## Looking through crystals that contain silicon for a crystal of the right elastic constant C12

The task is to pick, from 13 crystals that contain silicon, a crystal whose elastic constant C12 is 44.12 GPa, within 5.00 GPa. The elastic constant C12 is computed with r2SCAN in GPAW, one candidate after another.

From earlier calculations, the formation energy of each candidate is already known:

```
candidate,structure,formation energy (eV/atom)
LiIr2Si,Heusler,-0.7067
Ga2SiSe,I-42d,-0.3041
SiPb3,P-4m2,0.3051
TaNbSi2,P4/mmm,-0.1482
Si5Ge,P3m1,0.0089
Ba2Si,antifluorite,-0.4014
SiGe,zinc blende,0.0233
NiSi2,fluorite,-0.3395
Si7Ge,P-43m,0.0068
CdAg2SiS4,I-42m,-0.5691
HfNiSi,half-Heusler,-0.8530
HfPtSi,half-Heusler,-1.0993
Si5Sn,P3m1,0.1067
```

To choose the next candidate, it helps that for crystals that contain silicon a higher formation energy has mostly gone with a lower elastic constant C12 in earlier results.

1. I started with HfNiSi, whose elastic constant C12 comes out as 101.90 GPa.
2. Too high, so the next choice is NiSi2, whose formation energy is higher at −0.3395 eV/atom. The result is 141.66 GPa.
3. NiSi2 does not follow the rule of thumb: its result is further from the target. So other factors besides the formation energy play a role. Since the result is too high, I moved to a crystal with a higher formation energy, namely SiPb3 (0.3051 eV/atom), which gives 25.04 GPa.
4. A straight line through the last two results puts the target at a formation energy of about 0.1996 eV/atom. Of the remaining candidates, Si5Sn is closest, at 0.1067 eV/atom, and it gives 43.75 GPa.

This crystal matches the target within tolerance, which ends the search.